**Screening crystals that contain potassium by formation energy**

Among 12 crystals that contain potassium, we look for one with a formation energy of -0.89 eV/atom within 0.07 eV/atom. PBEsol calculations in VASP 6.6.1 handle one candidate after the other. The following table lists the volume per atom for each candidate, taken from earlier calculations.

| candidate | structure | volume per atom (Å³) |
|---|---|---|
| K4SeS | R-3m | 34.896 |
| KZr2FeO6 | P4/mmm | 13.444 |
| K3AuH4O4 | Imm2 | 12.951 |
| KLiNb2S6 | R32 | 20.511 |
| KAgH2O2 | Pma2 | 11.912 |
| Cs3KAg4O4 | Imm2 | 25.270 |
| K2Sb4S7 | C2/c | 26.493 |
| K3W4O12 | Im-3m | 12.443 |
| K6SiTe | Pmmm | 54.102 |
| KCu2Se2 | I4/mmm | 20.739 |
| KTcS4 | I4_1/a | 27.323 |
| KAl2TlF8 | Cmmm | 13.435 |

This trend holds for crystals that contain potassium in earlier results: as the volume per atom gets larger, the formation energy mostly gets higher. It guides which candidate comes next.

The first candidate is KTcS4, with a formation energy of -0.43 eV/atom. The result exceeds the target. We pick KCu2Se2, with a smaller volume per atom of 20.739 Å³, and obtain -0.53 eV/atom. To bring the value down, the next candidate is KZr2FeO6, with a smaller volume per atom of 13.444 Å³. It gives -2.23 eV/atom. The last two results, joined by a straight line, point to a volume per atom of about 19.194 Å³. Of the candidates left, KLiNb2S6 lies closest with 20.511 Å³. It gives -0.94 eV/atom. That matches the target of -0.89 eV/atom within the tolerance, and the search ends after four runs.